## Tuning the uniaxial stress of LiF (rock salt) by strain along [001] under uniaxial stress

Search for the strain along [001] under uniaxial stress that brings the uniaxial stress of LiF (rock salt) to -0.96 GPa, within 0.09 GPa. The values are calculated with MACE-MPA-0 in MACE. Only the following settings are available: -1, -0.5, +0.5 and +1 %.

Start at +0.5 %. Result: 0.45 GPa. Because more stretching needs more tensile stress and the current value is too high, the next setting to try is -1 %. This yields -0.97 GPa. That meets the tolerance, and the search stops after two runs. Exactly -0.96 GPa lies at roughly -0.989 %, by interpolation between the runs.